Which of these 14 crystals that contain aluminium has a shear modulus of 110.22 GPa, within 3.00 GPa? The shear modulus is calculated for one candidate at a time with PBEsol in VASP.

Here is the mean nearest-neighbour distance of each candidate, from earlier calculations.

| candidate | structure | mean nearest-neighbour distance (Å) |
|---|---|---|
| Al2PbTe4 | I422 | 2.7498 |
| Al4As3P | Pm-3m | 2.6002 |
| Sc2AlInSi4O14 | C2 | 1.7086 |
| Al2GaB3N6 | P3m1 | 1.6595 |
| Al2Ga3Sb3As2 | Cm | 2.5209 |
| GaAlSb2 | P-4m2 | 2.6562 |
| AlAgO2 | P6_3/mmc | 1.9617 |
| LaTiAlPbO6 | F-43m | 2.0682 |
| Al4P3N | R3m | 2.1865 |
| AlGaIn2As2P2 | Fmm2 | 2.4495 |
| AlGaSbAs | Cm | 2.5089 |
| AlRu | NiAs type | 2.5656 |
| YScAlInN4 | P2/m | 2.1956 |
| Al3GaSb2As2 | Amm2 | 2.5301 |

For crystals that contain aluminium, the mean nearest-neighbour distance and the shear modulus have mostly moved in opposite directions in earlier results. So we pick candidates with that in mind.

First up is Al2GaB3N6, with a shear modulus of 140.77 GPa.

That is too high, so next is a crystal with a larger mean nearest-neighbour distance. This is LaTiAlPbO6, at 2.0682 Å, and it gives 110.57 GPa.

This crystal meets the target, and we stop.